## Finding the strain along [0001] under uniaxial stress that gives Zr5CuSn3 (P6_3/mcm) a chosen volume per atom

Which strain along [0001] under uniaxial stress gives Zr5CuSn3 (P6_3/mcm) a volume per atom of 21.655 Å³ within 0.030 Å³? Runs with PET-OMat-S in UPET answer this. Runs are possible only at -1.5, 0, +1.5 and +3 %.

At 0 %: 21.267 Å³. It is known that stretching a crystal usually gives it more volume. With the value too low, this favours +3 %, which gives 21.646 Å³. The search is complete after two runs, as this result lies within tolerance.